Among 12 crystals that contain palladium, we search for one with a Debye temperature of 312.03 K within 9.00 K, calculating each candidate separately with PET-OMat-S in UPET. Earlier calculations give the following values of mean nearest-neighbour distance for the candidates.

| candidate | structure | mean nearest-neighbour distance (Å) |
|---|---|---|
| Pd2SiGe | P2_1 | 2.51 |
| CdAuPdPt | P2/m | 2.86 |
| Ni3Pd5 | Cmm2 | 2.61 |
| Pd4Si3Ge | Cmc2_1 | 2.47 |
| Co3PdSi3Ge | R3 | 2.36 |
| InPdSn | P3m1 | 2.77 |
| PdTe2 | CdI2 type | 2.73 |
| FeCoPd2 | P4/mmm | 2.67 |
| KEuCu5Pd5 | Cmm2 | 2.63 |
| CuAuPd4Sn2 | Pmmm | 2.81 |
| Co9Pd | Amm2 | 2.46 |
| Ti4Pd3PtGe4 | P-43m | 2.58 |

Since earlier results for crystals that contain palladium show that a larger mean nearest-neighbour distance mostly comes with a lower Debye temperature, the mean nearest-neighbour distance serves as a guide.

Starting with Co3PdSi3Ge, the calculation gives a Debye temperature of 448.19 K.

Too high, then. Next is Ti4Pd3PtGe4, whose mean nearest-neighbour distance of 2.58 Å is larger, and it yields 341.75 K.

By a straight line through the two latest results, the target lies near a mean nearest-neighbour distance of 2.64 Å. Trying KEuCu5Pd5 (2.63 Å) gives 290.60 K.

Next, a linear estimate gives a mean nearest-neighbour distance of about 2.61 Å, and Ni3Pd5, with 2.61 Å, is the closest candidate left. It gives 312.37 K.

Here we have found the crystal in question, and no further run is needed.